The search is among 10 films with (100) faces. The target is an ionisation energy of 7.18 eV, within 0.10 eV. Calculations are made singly, with PBEsol in GPAW 26.7.0.

The mean nearest-neighbour distance of each candidate is known from earlier calculations. The values are listed below.

| candidate | crystal structure | film | mean nearest-neighbour distance (Å) |
|---|---|---|---|
| BaSeS3(100) | P2_1/m | 5.4 Å | 2.391 |
| Ti2SeS(100) | Imm2 | 6.6 Å | 2.442 |
| Al6SbAs2P3(100) | C2 | 18.0 Å | 2.406 |
| Al2O3(100) | C2/m | 22.9 Å | 1.798 |
| LaNbSi2O8(100) | I-4m2 | 6.9 Å | 1.738 |
| SnO2(100) | I4/m | 10.7 Å | 2.036 |
| Ga3Sb2As(100) | Imm2 | 4.2 Å | 2.490 |
| LiBeAs(100) | P4/nmm | 7.5 Å | 2.347 |
| YClO(100) | P4/nmm | 9.7 Å | 2.407 |
| SrAgSF(100) | P4/nmm | 4.0 Å | 2.431 |

Earlier results are available for films with (100) faces. They show that those with a larger mean nearest-neighbour distance mostly have a lower ionisation energy, and the candidates are chosen accordingly.

The first candidate is Ga3Sb2As(100). Its ionisation energy comes out as 4.98 eV. Too low a value is found. Next comes SnO2(100), whose mean nearest-neighbour distance is smaller, at 2.036 Å. The result is 7.26 eV. This crystal meets the requirement. The search is finished after two runs.